Which thickness of a film with (110) faces gives PdPt (I4_1/amd) a mean nearest-neighbour distance of 2.6333 Å, within 0.0020 Å? Each run is an EAM calculation in LAMMPS. Calculations can be done at 5.6, 7, 8.4 and 9.8 Å only.

Starting at 9.8 Å, the result is 2.6673 Å.

The first run used a setting at one end of the available range, and its value came out too high. Only settings on one side remain, so the next run uses 8.4 Å. It gives 2.6567 Å.

Continuing in the same direction to 7 Å gives 2.6510 Å.

Not far enough yet. 5.6 Å, further on, yields 2.6326 Å.

This is within the tolerance, so the search ends.

Each run from the text above is listed below in the sequence in which it was done.

| thickness (Å) | mean nearest-neighbour distance (Å) |
|---|---|
| 9.8 | 2.6673 |
| 8.4 | 2.6567 |
| 7 | 2.6510 |
| 5.6 | 2.6326 |